Which of 10 crystals of three elements has a transverse speed of sound of 3.162 km/s, within 0.100 km/s? The transverse speed of sound is calculated with PBE in VASP, one candidate at a time.

Values of mean nearest-neighbour distance for all candidates are available from previous calculations:

```
candidate                  mean nearest-neighbour distance (Å)
ZnHgS2 (P3m1)                                            2.438
Mg3ZnO4 (Cmmm)                                           2.122
TaMoSi2 (R-3m)                                           2.523
Zn5TeC2 (P-62m)                                          2.115
Cd4TeSe3 (P-43m)                                         2.717
Ni3PbC (Pm-3m)                                           2.142
VCoSi (half-Heusler)                                     2.346
BaBe3O4 (P-62c)                                          1.744
CsBaI3 (cubic perovskite)                                3.675
YAlN2 (P3m1)                                             2.012
```

In earlier results for crystals of three elements, the transverse speed of sound is mostly lower when the mean nearest-neighbour distance is larger. This relation is used to select the next candidate.

1. The search starts with CsBaI3, which gives 1.129 km/s.
2. Too low. Moving to a smaller mean nearest-neighbour distance, the next candidate is Cd4TeSe3 (2.717 Å), with a result of 1.641 km/s.
3. Since the value falls short of the target, a crystal with a smaller mean nearest-neighbour distance is chosen next. This is Zn5TeC2, at 2.115 Å, which gives 2.314 km/s.
4. This is below the target, so the next candidate has a smaller mean nearest-neighbour distance: BaBe3O4, with a mean nearest-neighbour distance of 1.744 Å. It gives 4.219 km/s.
5. A straight line through the last two results puts the target at a mean nearest-neighbour distance of about 1.950 Å. Of the remaining candidates, YAlN2 comes nearest (2.012 Å) and gives 3.173 km/s.

This crystal therefore meets the criterion, and the search stops after five runs.